## Finding the share of Co replaced by Ni that gives Co3RhRu (Cm) the wanted formation energy

The aim is to locate the share of Co replaced by Ni for which Co3RhRu (Cm) has a formation energy of 0.1116 eV/atom, accurate to 0.0030 eV/atom, and UPET calculations at the PET-OMat-S level serve this purpose. It should be kept in mind that the available settings are limited to 0, 33.3, 66.7 and 100 %.

A calculation at 0 % provides the starting value of 0.1178 eV/atom. A value that is too high at the very end of the range leaves only the settings on one side to be tried, and the search accordingly moved to 33.3 %, where the result was 0.1044 eV/atom. Although the neighbouring settings 0 % and 33.3 % bracket the target of 0.1116 eV/atom, neither result lies within the tolerance, so no setting meets the requirement. Of the two, 0 % comes closest with 0.1178 eV/atom, and linear interpolation places the target at about 15 %.